We search 12 crystals that contain arsenic for one with a formation energy of -0.88 eV/atom to within 0.04 eV/atom, computing each candidate in turn with PBE in SIESTA 5.4.2. The table lists each candidate with its known mean atomic mass.

```
candidate              mean atomic mass (u)
BeGeAs2 (R3m)                            58
CdAs (Pbca)                              94
Ga5AsP4 (I-4m2)                          55
AgAs2 (I4/mmm)                           86
TaNb3As4O20 (Pm)                         39
YSc2Al2As5 (R3m)                         61
MgSi2GeAs4 (I-4)                         57
In2SbAs (I-42m)                         107
Ag3AsSe3 (R3c)                           91
MgMn6Al2GaAs3 (P-6m2)                    54
GaSb3As4 (R3m)                           92
Li6AsP (P4/mmm)                          18
```

For crystals that contain arsenic, a higher formation energy has mostly been found together with a higher mean atomic mass, and the selection relies on this.

For In2SbAs, the first candidate, the formation energy comes out as -0.18 eV/atom.

Too high: the next candidate needs a lower mean atomic mass. YSc2Al2As5, at 61 u, yields -0.90 eV/atom.

After two runs, this crystal is identified as the one sought.